This entry documents a search among 15 crystals that contain oxygen for a Debye temperature of 320.6 K (tolerance 20.0 K), evaluating candidates individually with MACE-MPA-0 in MACE 0.3.16.

Each candidate's volume per atom has already been calculated. The values are given in the table below.

| candidate | structure | volume per atom (Å³) |
|---|---|---|
| Zn5FeO6 | Cm | 12.56 |
| TaVO4 | Cmmm | 11.55 |
| Ca2CuAsO4 | P4/mmm | 13.23 |
| ZnAl5O8 | F-43m | 9.51 |
| Ca4Se3O | Pm-3m | 23.91 |
| Th2PIO2 | P4mm | 21.89 |
| MgZnCd2O4 | P-4m2 | 14.50 |
| CaTiSeO2 | P3m1 | 15.22 |
| Ba2ZrNbO6 | Fm-3m | 14.86 |
| WSi3O8 | C2 | 17.43 |
| YAl3O6 | Pm | 11.33 |
| Ga3InO6 | R3 | 10.73 |
| Mg2Zn3O5 | Imm2 | 12.33 |
| ScCuSO | Pmm2 | 14.74 |
| MgZnAl4O8 | F-43m | 9.73 |

Among crystals that contain oxygen, a larger volume per atom has mostly gone with a lower Debye temperature in earlier results, and the search uses this as a guide. The first candidate is Zn5FeO6, with a Debye temperature of 363.2 K. As the result exceeds the target, the next candidate should have a larger volume per atom. MgZnCd2O4, with 14.50 Å³, yields 314.6 K. This value lies within the tolerance, which identifies the crystal sought. The search stops after two runs.